## Finding the pressure that gives HfSiO4 (I4_1/amd) a set density

Find, with PBEsol in Quantum ESPRESSO, the pressure that gives HfSiO4 (I4_1/amd) a density of 7.04 g/cm³ within 0.02 g/cm³. Only the settings 0, 3, 6 and 12 GPa are available for runs.

The first run, at 0 GPa, gives 6.96 g/cm³. The current value is too low. As pressure raises the density, 6 GPa is the setting to try next. It gives 7.13 g/cm³.

A straight line through the last two runs reaches the target near 2.8 GPa. The nearest available setting, 3 GPa, gives 7.05 g/cm³. The result is close enough to 7.04 g/cm³, so the search is complete after three runs.

In order, the runs were as follows.

| pressure (GPa) | density (g/cm³) |
|---|---|
| 0 | 6.96 |
| 6 | 7.13 |
| 3 | 7.05 |